**Tuning the ionisation energy of GaN (zinc blende) through the thickness of a film with (110) faces**

For GaN (zinc blende), the thickness of a film with (110) faces is varied until the ionisation energy reaches 5.623 eV within 0.010 eV. Each run is a PBEsol calculation in VASP. The data set covers 4.9, 8.1, 11.3 and 14.6 Å and no intermediate settings.

A first calculation at 14.6 Å yields 5.821 eV. With the first run at an extreme setting and a result above the target, there is no room to go further out. The search continues with 8.1 Å and obtains 5.802 eV.

That step moved in the right direction without reaching the target. A run at 4.9 Å, further on, gives 5.629 eV. That result is close enough to 5.623 eV, and the search stops after three runs.

Below is a record of each run described so far, listed in the order in which it was carried out.

```
thickness (Å),ionisation energy (eV)
14.6,5.821
8.1,5.802
4.9,5.629
```